A screen of crystals of space group Cc that contain selenium by band gap

To find a crystal with a band gap of 3.5 eV, within 0.1 eV, candidates from a set of 10 crystals of space group Cc that contain selenium are calculated one by one. The calculations use r2SCAN in the unnamed code. The table below lists the formation energy of each candidate, taken from earlier calculations.

| candidate | formation energy (eV/atom) |
|---|---|
| Mg2CdSe3 | −1.2316 |
| ZnCd3HgSe5 | −0.6711 |
| Sb2TeSeS | −0.1797 |
| Ca2MgSe3 | −1.8173 |
| BeCd2Se3 | −0.7909 |
| MgZnTeSe | −0.9600 |
| NaH3SeO5 | −1.1155 |
| InCuSeS | −0.6069 |
| Cd3Se2S | −0.7812 |
| Al2TeSeS | −0.9657 |

Among crystals of space group Cc that contain selenium, earlier results suggest that the band gap mostly falls as the formation energy rises. The search uses this to choose the next candidate.

The first candidate is BeCd2Se3, and its band gap comes out as 1.8 eV. The last result is too low, so a crystal with a lower formation energy is next: Mg2CdSe3, whose formation energy is −1.2316 eV/atom. It gives 2.5 eV. That is below the target. The next candidate therefore has a lower formation energy: Ca2MgSe3, at −1.8173 eV/atom, which gives 3.5 eV. The search stops here, since this crystal is the one that was looked for.